The task is to find the biaxial strain in the (0001) plane at which SiGe (P3m1) has a minimum direct gap of 1.67 eV, to within 0.04 eV. Calculations with B3PW91, run in PySCF, are used for this. The structures were not relaxed with the method used here but were obtained earlier with PBEsol. Runs can be carried out at 0, +1.2, +2.4 and +3.6 %, and at no other setting.

A first calculation at 0 % gives 1.89 eV. An extreme setting was used first, and the value it produced is above the target. Because no setting lies further out, the search proceeds inward to +1.2 %, which gives 1.65 eV. This agrees with the target of 1.67 eV to within the tolerance, which ends the search after two runs. Interpolation between the calculated points puts exactly 1.67 eV near +1.10 %.